**Search for a target minimum direct gap among crystals that contain oxygen**

Among 13 crystals that contain oxygen, a crystal with a minimum direct gap of 5.670 eV, within 0.200 eV, was sought by calculating the minimum direct gap of one candidate after another with HSE06@PBE in GPAW. Before the calculations, the structures were relaxed with r2SCAN. The mean atomic mass of each candidate is already known and is listed in the following table.

```
candidate   structure  mean atomic mass (u)
LaMgInO4         I4mm                  48.9
HfSnSO2        P4/mmm                  72.3
K2HgO2         I4/mmm                  62.2
Li4AlGa3O8         P1                  24.5
HfSnO4           R-3m                  60.2
KYSn2O6          Amm2                  46.1
MgZrAl2O6      P4/mmm                  26.5
SiO2           I4/mmm                  20.0
KBe2BO3F2         R32                  17.1
SiGeO4          P-3m1                  27.5
MgZnCdO3           Cm                  41.7
BaHfAl2O6       I-42m                  46.6
Sr2LiReO6       Fm-3m                  46.4
```

The choice was guided by earlier results for crystals that contain oxygen, in which a higher mean atomic mass usually accompanied a smaller minimum direct gap. Starting with Sr2LiReO6, the calculation gives a minimum direct gap of 3.514 eV. The value being too low, the search turns to MgZrAl2O6, which has a lower mean atomic mass (26.5 u). Its calculated value is 4.685 eV. As the value is below the target, KBe2BO3F2 is chosen next for its lower mean atomic mass of 17.1 u, and it gives 8.163 eV. Drawing a straight line through the last two points suggests a mean atomic mass of roughly 23.8 u, and Li4AlGa3O8, at 24.5 u, is the closest candidate left. Its value is 5.454 eV. Too low a value calls for a lower mean atomic mass, so SiO2, with 20.0 u, follows and gives 7.195 eV. The search ended without a match. Taken together, the results and the rule that guided the search place the sought crystal at a mean atomic mass between 20.0 u and 24.5 u, yet none of the remaining candidates falls within that interval. The closest value obtained was that of Li4AlGa3O8, at 5.454 eV.